It is asked which of 10 crystals of three elements has a density of 4.77 g/cm³, within 0.20 g/cm³. The density is calculated with PET-MAD-S 1.6 in UPET 0.3.1 for one candidate at a time. The table below lists the known mean atomic mass of each candidate.

```json
[
  {"candidate": "GaAlSb2 (P3m1)", "mean atomic mass (u)": 85},
  {"candidate": "Zr2Al3C4 (P6_3/mmc)", "mean atomic mass (u)": 35},
  {"candidate": "ZrNb5N6 (Cmmm)", "mean atomic mass (u)": 53},
  {"candidate": "HfTi5Si4 (P4/m)", "mean atomic mass (u)": 53},
  {"candidate": "CaCO3 (Pnma)", "mean atomic mass (u)": 20},
  {"candidate": "SiGe2Pb (Pmm2)", "mean atomic mass (u)": 95},
  {"candidate": "CaP2C (R-3m)", "mean atomic mass (u)": 29},
  {"candidate": "WMo3N4 (P6_3mc)", "mean atomic mass (u)": 66},
  {"candidate": "Ag3AsSe4 (Pmn2_1)", "mean atomic mass (u)": 89},
  {"candidate": "Na2SiO3 (Cmc2_1)", "mean atomic mass (u)": 20}
]
```

For crystals of three elements, a higher mean atomic mass has mostly been found to go with a higher density in earlier results, and the choice of the next candidate is guided accordingly.

The first candidate is CaCO3, for which a density of 2.67 g/cm³ is obtained. The value is too low. The next candidate is therefore ZrNb5N6, whose mean atomic mass is higher, at 53 u, and for which 7.97 g/cm³ is obtained. A straight line through the last two results places the target at a mean atomic mass of about 33 u. Of the candidates left, Zr2Al3C4 comes nearest, with 35 u, and it gives 4.77 g/cm³. After three runs, Zr2Al3C4 is found to meet the target, with 4.77 g/cm³.